Finding the pressure at which SiO2 (rutile) reaches a target density

Target: a density of 4.394 g/cm³ for SiO2 (rutile), within 0.006 g/cm³. Setting to vary: pressure. Each value is calculated with LDA in CP2K. Only 0, 2, 4 and 8 GPa can be used as settings.

The search begins at 0 GPa, where the value is 4.337 g/cm³. We try 2 GPa next, because the value is too low and pressure raises the density. The run gives 4.366 g/cm³. The linear estimate from the last two runs is about 3.9 GPa. We take 4 GPa, the closest available setting. The result is 4.394 g/cm³. This is within the tolerance. The search ends after three runs.